We run VASP with PBE on SiO2 (C222_1) and change the strain along [100] under uniaxial stress until the transverse strain lands on 0.168 %, within 0.050 %. Here the calculations cover -2.4, -1.2, +1.2 and +2.4 % and no other settings.

The first run, at −1.2 %, gives −0.143 %. We're below the target, but with a single run we can't tell which direction helps. So we run at −2.4 % and get −0.326 %. If we draw a straight line through the last two points, it reaches the target near +0.8 %. We run the closest available setting, +1.2 %, and get 0.203 %. We now hit 0.168 % within the tolerance, which finishes the search after three runs.